Finding the strain along [010] under uniaxial stress at which Ba2SI2 (Ibam) reaches a target volume per atom

The aim is to find the strain along [010] under uniaxial stress at which Ba2SI2 (Ibam) has a volume per atom of 46.35 Å³, to within 0.02 Å³. I use PBE in VASP 6.6.1. I can run calculations only at the following settings: -3, -1.5, 0, +1.5 and +3 %.

Starting at +1.5 %, I get 46.23 Å³. So far the result is too low. Because stretching a crystal usually gives it more volume, the next run used +3 %. It gives 46.35 Å³. This meets the target within the tolerance, which ends the search after two runs.